# Finding the pressure that gives FeC5O5 (C2/c) a chosen minimum direct gap

The task is to find the pressure that brings the minimum direct gap of FeC5O5 (C2/c) to 3.779 eV, within 0.010 eV. Each run is an r2SCAN+rVV10 calculation in VASP 6.6.1. These calculations use structures that were relaxed with r2SCAN+D3(BJ). Only the settings 0, 1.5, 3 and 6 GPa are open to us.

The first run, at 3 GPa, gives 3.734 eV.

Too low so far. We cannot yet tell which way to move. The second run, at 0 GPa, yields 3.874 eV.

Draw a straight line through the last two results. It meets the target near 2.0 GPa. We run the nearest setting, 1.5 GPa, and get 3.784 eV.

This falls within the tolerance. No further runs are needed.